The task is to find a crystal with a maximum atomic spin moment of 3.60 μB, within 0.08 μB, among 9 sheets that contain bromine. Calculations run one by one with r2SCAN+rVV10 in the unnamed plane-wave code. The mean nearest-neighbour distance of each candidate is known from earlier calculations. The table below lists them.

```
candidate          form  mean nearest-neighbour distance (Å)
V2Br3Cl2F  single layer                                2.262
NiBr2          2 layers                                2.536
CrSBr          2 layers                                2.428
FeBr2          4 layers                                2.604
V2Br3F3    single layer                                2.185
V2Br3Cl3   single layer                                2.430
CrCuBr4    single layer                                2.536
CrBr2          2 layers                                2.538
V2Br3ClF2  single layer                                2.225
```

Earlier results for sheets that contain bromine show a trend. Those with a larger mean nearest-neighbour distance mostly have a larger maximum atomic spin moment. This guides the choice of the next candidate. First: V2Br3F3. Result: 1.64 μB. The result is below the target. NiBr2 has a larger mean nearest-neighbour distance (2.536 Å) and is tried next. It gives 1.54 μB. NiBr2 went the wrong way. So the mean nearest-neighbour distance alone does not decide the result. The search continues. Since the value is too low, we try FeBr2, which has a larger mean nearest-neighbour distance (2.604 Å). Result: 3.57 μB. This crystal fits. The search is complete after three runs.